Among 8 crystals that contain magnesium, we search for one with a band gap of 2.374 eV, within 0.100 eV, calculating each candidate in turn with r2SCAN in GPAW. The following table collects the formation energy of each candidate, as known from earlier calculations.

```
candidate     structure  formation energy (eV/atom)
MgCdHg8Se10        P3m1                      −0.438
MgCu2GeSe4        I-42m                      −0.585
Mg3CdGe2          Pn-3m                      −0.237
Li2MgGeSe4        I-42m                      −1.046
Mg6CdHgF16         C2/m                      −3.343
MgCu7Se2S6         P3m1                      −0.401
MgCdSi2As2P2        P-4                      −0.358
Mg3Zn3SeS5         P3m1                      −1.300
```

Among crystals that contain magnesium, a higher formation energy mostly goes with a smaller band gap, according to earlier results. The search uses this to pick its next candidate. MgCu2GeSe4 goes first, with a band gap of 0.454 eV. To raise the value, we try Mg3Zn3SeS5, with a formation energy of −1.300 eV/atom, which is lower. It returns 2.404 eV. This crystal fits the target, and the search finishes after two runs.